Locating a crystal with a specified bulk modulus among crystals that contain zirconium

This search aimed to find, among 10 crystals that contain zirconium, one whose bulk modulus came within 6.00 GPa of 172.86 GPa. Each candidate was calculated in turn with PET-OMat-S using UPET.

The table below lists the formation energy of the candidates, as obtained in earlier calculations.

```
candidate          formation energy (eV/atom)
Zr4Hf3N7 (C2/m)                        −1.818
ZrHfSiC (P4/mmm)                       −0.388
ZrHf2CN2 (I4/mmm)                      −1.565
ZrTiWC2 (R3m)                          −0.596
MgZrTlAg (F-43m)                       −0.042
ZrTiCo4Si4 (C2/m)                      −0.706
Zr2MoN3 (P-3m1)                        −1.273
ScZrInC (P-6m2)                        −0.667
ZrNb2Ga9 (C2/m)                        −0.341
ZrTiNbN3 (P3m1)                        −1.493
```

Among crystals that contain zirconium, earlier results had shown that a higher formation energy was mostly accompanied by a lower bulk modulus. I used this to choose the next candidate.

First, Zr4Hf3N7 was calculated, with a result of 242.96 GPa. As the result lay above the target, Zr2MoN3 was taken next for its higher formation energy of −1.273 eV/atom, and it gave 250.49 GPa. Contrary to the rule of thumb, Zr2MoN3 moved the result away from the target. The formation energy evidently did not decide the outcome on its own, and the search went on. Since the result was too high, the next candidate was chosen with a higher formation energy. This was ScZrInC (−0.667 eV/atom), which gave 88.29 GPa. The value fell short of the target, and ZrTiCo4Si4, whose formation energy of −0.706 eV/atom was lower, was calculated next. It gave 173.38 GPa. With this result the crystal being looked for had been found, after four runs.